The target was a volume per atom of 31.28 Å³, within 0.40 Å³. The candidates were 13 crystals that contain cadmium. I calculated one at a time, with Stillinger-Weber in LAMMPS.

Each candidate's mean atomic mass was already available:

```json
[
  {"candidate": "Cd3HgTe4", "structure": "Pm", "mean atomic mass (u)": 131.0},
  {"candidate": "Zn6Cd2SeS7", "structure": "Cm", "mean atomic mass (u)": 57.5},
  {"candidate": "Cd5Te2S3", "structure": "I-4m2", "mean atomic mass (u)": 91.3},
  {"candidate": "Cd4TeSeS2", "structure": "P1", "mean atomic mass (u)": 90.0},
  {"candidate": "CdHg3Te2Se2", "structure": "Pm", "mean atomic mass (u)": 140.9},
  {"candidate": "Cd2HgSe2S", "structure": "P3m1", "mean atomic mass (u)": 102.6},
  {"candidate": "Zn3Cd3Te2Se3S", "structure": "Cm", "mean atomic mass (u)": 88.1},
  {"candidate": "Cd4Hg2Te4SeS", "structure": "C2", "mean atomic mass (u)": 122.7},
  {"candidate": "Cd2TeSe", "structure": "P6_3mc", "mean atomic mass (u)": 107.8},
  {"candidate": "Zn4CdS5", "structure": "I-4m2", "mean atomic mass (u)": 53.4},
  {"candidate": "Zn3CdTe4", "structure": "P-4m2", "mean atomic mass (u)": 102.4},
  {"candidate": "Cd2HgSeS2", "structure": "Cm", "mean atomic mass (u)": 94.8},
  {"candidate": "CdHg2S3", "structure": "Cmc2_1", "mean atomic mass (u)": 101.6}
]
```

The choice follows a trend seen for crystals that contain cadmium: where the mean atomic mass is higher, the volume per atom is mostly larger too. First up was Cd3HgTe4. The result was 33.91 Å³. The value was too high, so the next candidate needed a lower mean atomic mass. Cd2TeSe has 107.8 u. Its result was 30.73 Å³. The result was below the target. So I went to a higher mean atomic mass and chose Cd4Hg2Te4SeS (122.7 u). That gave 31.26 Å³. This one fits, so I stopped here.